Searching over the pressure to reach a target lattice parameter c for Ni3Sn4 (C2/m)

In this example we wanted to know at which pressure the lattice parameter c of Ni3Sn4 (C2/m) reached 5.1929 Å, within 0.0090 Å. We answered this with PBEsol calculations in the unnamed code. We could only run calculations at 0, 5, 10, 15 and 20 GPa, so we limited the search to these settings.

We began with a run at 20 GPa, which gave 5.0015 Å. We were too low at this stage. Since pressure usually shortens the lattice parameters, we moved to 15 GPa, on the side that should correct this. That run gave 5.0383 Å.

We had moved the right way but not far enough. The next run, further on at 10 GPa, gave 5.0803 Å. The last two runs defined a straight line, which met the target at about -3.4 GPa. We chose 0 GPa as the nearest setting, and it gave 5.1869 Å. That was close enough, and the search ended here.

For reference, every run from the steps above is collected here in the order it was carried out.

```
pressure (GPa)   c (Å)
20              5.0015
15              5.0383
10              5.0803
0               5.1869
```